# Search among films that contain boron for a wanted electron affinity

Target electron affinity 2.61 eV, tolerance 0.10 eV, among 9 films that contain boron. Calculations one candidate at a time, PBE0@PBE in GPAW. The structures used here were first relaxed with PBE.

Known band gap per candidate, taken from previous calculations:

```
candidate	crystal structure	film	band gap (eV)
NbBO4(110)	I4_1/amd	6.7 Å	5.40
AlB2N3(100)	I-4m2	8.2 Å	3.65
AlGa3BP5(100)	–	9 Å, B at the surface	2.20
Al3BP4(010)	Cm	9.3 Å	2.88
BN(10-10)	wurtzite	8.8 Å	5.92
BP(110)	–	11 Å, P at the surface	1.68
CsNa2BO3(100)	–	9 Å, O at the surface	4.07
BAsO4(100)	I-4	4.6 Å	5.41
Al2GaB3P3N3(10-10)	P31m	14.3 Å	2.80
```

Guide for the search: in films that contain boron, earlier results pair a larger band gap mostly with a smaller electron affinity. Run 1: NbBO4(110). Result 4.06 eV. A larger band gap should lower the result. Candidate BN(10-10) (5.92 eV) gives 1.65 eV. From a linear estimate the target lies at a band gap of about 5.71 eV. BAsO4(100), with 5.41 eV, comes nearest of those left and gives 2.66 eV. This crystal is the one sought. Search complete.